We search for the strain along [1-100] under uniaxial stress at which the density of HfMoPb2S4 (P-6m2) equals 7.328 g/cm³ within 0.008 g/cm³, using optB88-vdW in CP2K. Runs can only be done at 0, +1.5, +3 and +4.5 %. Nothing in between is available.

The search begins at +4.5 %, with a result of 7.171 g/cm³.

The value so far is too low. Since stretching a crystal usually lowers its density, the next run moves to +1.5 %, which gives 7.278 g/cm³.

A straight line through the last two runs reaches the target at about +0.1 %. The nearest available setting is 0 %, which gives 7.330 g/cm³.

The target of 7.328 g/cm³ is met within the tolerance, and the search finishes after three runs.